# Searching crystals of space group P6_3/mmc for a wanted volume per atom

We looked for a crystal among 10 crystals of space group P6_3/mmc whose volume per atom is 23.276 Å³, within 0.900 Å³, calculating one candidate at a time using PBE in GPAW.

The table below gives the mean atomic mass of each candidate, which is known beforehand.

```
candidate	mean atomic mass (u)
ScInS3	51.19
KNbSe2	72.49
NbC	52.46
BaAgBi	151.39
ScInSe3	79.34
ScInO3	41.55
Ba3BiN	127.00
GaCu3	65.09
RbNiI3	104.97
CoSi	43.51
```

For crystals of space group P6_3/mmc, previous calculations suggest a simple rule: where the mean atomic mass is higher, the volume per atom is mostly larger. The next candidate is picked accordingly.

A first calculation for BaAgBi yields a volume per atom of 34.267 Å³. That is too high, so a crystal with a lower mean atomic mass comes next: RbNiI3, with a mean atomic mass of 104.97 u. It gives 38.264 Å³. Here RbNiI3 moved the result away from the target, against expectation from the rule of thumb. The mean atomic mass alone does not settle it, and we go on. Since the value is too high, the next candidate should have a lower mean atomic mass. That is ScInS3, at 51.19 u, and it yields 23.512 Å³. The search is finished: this is the crystal that was sought, found after three runs.